### Search among crystals of space group P-43m that contain nitrogen for a crystal with a prescribed band gap

Among 10 crystals of space group P-43m that contain nitrogen, we searched for one with a band gap of 3.673 eV, within 0.100 eV, calculating one candidate at a time with VASP at the G0W0@PBEsol level. Prior to these calculations, all structures were relaxed with PBEsol. The table below gives the known mean atomic mass for all candidates.

```
candidate	mean atomic mass (u)
ScB3N4	16.68
AlB3N4	14.43
Y3GaN4	49.06
Sc3AlN4	27.23
Ga3AlN4	36.52
ScAl3N4	22.74
AlIn3N4	53.43
Al3BN4	18.47
InB3N4	25.41
GaAl3N4	25.84
```

The choice among the candidates is guided by earlier results for crystals of space group P-43m that contain nitrogen, in which a higher mean atomic mass mostly came with a smaller band gap.

The first candidate is ScB3N4, with a calculated band gap of 3.881 eV.

Being too high, this led us to a candidate with a higher mean atomic mass, namely Al3BN4 (18.47 u), for which the calculation gives 4.692 eV.

Contrary to the rule of thumb, the result for Al3BN4 moved away from the target, which shows that the mean atomic mass alone does not determine the outcome. With the result above the target, we turned to Sc3AlN4, whose mean atomic mass of 27.23 u is higher, and found 3.641 eV.

This crystal is therefore the one that was looked for, and the search ends after three runs.